Goal: among 14 crystals that contain bismuth, find one with a band gap of 1.78 eV (tolerance 0.10 eV). Each candidate is calculated separately in VASP at the HSE06 level. Before these calculations, all structures had been relaxed using PBEsol. Known mean atomic masses of the candidates:

```
candidate     structure  mean atomic mass (u)
Na2BiSbO6            R3                    47
BiSe          NiAs type                   144
Ba2TaBiO6           R-3                    76
AlFeBi2O6            R3                    60
Bi4INO4            C2/m                   104
Ga4Bi3Sb           I4mm                   128
Al3BiAs2           Imm2                    73
Ge3Bi2Te3Se3       C2/m                   114
AuSnBi             P3m1                   175
AlBiO3              R3m                    57
Na6BiSb           P-6m2                    59
NaHf2BiO6        P4/mmm                    68
BeGeBi2            P3m1                   125
PtBi2              Pa-3                   204
```

Guide for the choice: in earlier results for crystals that contain bismuth, a higher mean atomic mass mostly comes with a smaller band gap.

Run 1 is Al3BiAs2. Result: 1.30 eV.

The result is below target. Next comes Na6BiSb, whose mean atomic mass is lower at 59 u, and it gives 0.57 eV.

Na6BiSb does not fit the trend and moves the value away from the target. The mean atomic mass cannot be the whole story. To bring the value up, Na2BiSbO6 is chosen (mean atomic mass 47 u, lower). Result: 1.73 eV.

Close enough to 1.78 eV, so this crystal is the answer. Stopped after three runs.